Goal: among 13 films with (0001) faces, find one with a surface energy of 2.091 J/m² within 0.060 J/m². The surface energy is computed with SevenNet-l3i5+D3(BJ) in SevenNet for one candidate after another. From earlier calculations I already have the mean nearest-neighbour distance of every candidate. They are listed here.

```
candidate,crystal structure,film,mean nearest-neighbour distance (Å)
Si3N4(0001),P6_3/m,4.4 Å,1.669
La2O3(0001),P-3m1,6.2 Å,2.422
In2O3(0001),R-3c,4.8 Å,2.047
Ge3N4(0001),P6_3/m,7.7 Å,1.806
AlGaO3(0001),R-3,8.9 Å,1.861
SrCd2P2(0001),P-3m1,7.3 Å,2.693
Al2O3(0001),R-3c,4.3 Å,1.745
Y2O3(0001),R-3c,7.5 Å,2.168
Ga2O3(0001),R-3c,9.0 Å,1.888
ScInO3(0001),R-3,14.5 Å,2.076
SiO2(0001),P3_221,16.4 Å,1.608
BeF2(0001),P3_121,8.8 Å,1.508
GaInO3(0001),R-3,14.1 Å,1.999
```

Earlier results for films with (0001) faces show that those with a larger mean nearest-neighbour distance mostly have a lower surface energy. This relation guides the choice among the candidates.

For GaInO3(0001), the first candidate, I get 1.314 J/m². That is too low, so the next candidate should have a smaller mean nearest-neighbour distance. I chose SiO2(0001), whose mean nearest-neighbour distance is 1.608 Å. It gives 2.401 J/m². A straight line through the last two results puts the target at a mean nearest-neighbour distance of about 1.720 Å. Of the remaining candidates, Al2O3(0001) comes nearest (1.745 Å), and it gives 2.105 J/m². That matches the target of 2.091 J/m², and the search ends after three runs.